## Maximum zone-centre phonon frequency without LO shift among crystals of two elements

Given 11 crystals of two elements, we look for one whose maximum zone-centre phonon frequency without LO shift equals 306.7 cm⁻¹ within 30.0 cm⁻¹, calculating candidates one by one with PBEsol in VASP. From earlier calculations, the candidates have the following mean nearest-neighbour distance:

```
candidate   structure  mean nearest-neighbour distance (Å)
SiSe2          P6_222                                2.305
HfO2         I4_1/amd                                2.048
MgBi          WC type                                3.133
PtTe          WC type                                2.804
TiIr3      Cu3Au type                                2.711
LiB         NiAs type                                1.989
WB4              Immm                                1.873
CsNa2        P6_3/mmc                                4.048
Al5W           P6_322                                2.738
ZrTa2          I4/mmm                                2.844
TaSi             Cmmm                                2.580
```

For crystals of two elements, earlier results indicate that the maximum zone-centre phonon frequency without LO shift is mostly lower where the mean nearest-neighbour distance is larger. The choice of candidates follows this trend. Start with CsNa2. The result is 115.5 cm⁻¹. The result falls short of the target. We therefore choose ZrTa2, whose mean nearest-neighbour distance is smaller (2.844 Å), and obtain 175.1 cm⁻¹. The result is below target, so a smaller mean nearest-neighbour distance is called for. TaSi has 2.580 Å and comes out at 397.1 cm⁻¹. From the last two results, a linear estimate gives a mean nearest-neighbour distance of roughly 2.688 Å. Among the candidates left, TiIr3 is nearest with 2.711 Å. The result is 217.0 cm⁻¹. The search stops here after four runs. The rule and the data collected up to this point place the mean nearest-neighbour distance of the wanted crystal between 2.580 Å and 2.711 Å, and none of the remaining candidates falls in that range. Of all results, TiIr3's value of 217.0 cm⁻¹ came closest.